Finding the share of Al replaced by In at which Al3BSb2As2 (Amm2) reaches a target lattice parameter a

At which share of Al replaced by In does the lattice parameter a of Al3BSb2As2 (Amm2) reach 4.013 Å, within 0.006 Å? Calculations with PET-OMAD-S in UPET are used to find it. Calculations are limited to 0, 33.3, 66.7 and 100 %.

The search begins at 100 %, which gives 4.193 Å.

Too high at the extreme setting, so the next run moves inward. At 66.7 % the result is 4.142 Å.

Not yet far enough. The search continues to 33.3 %, where the result is 4.014 Å.

This matches the target within tolerance. Three runs in total.

The table lists every run above in the order of execution.

\begin{tabular}{lr}
\hline
share replaced (\%) & a (Å) \\
\hline
100 & 4.193 \\
66.7 & 4.142 \\
33.3 & 4.014 \\
\hline
\end{tabular}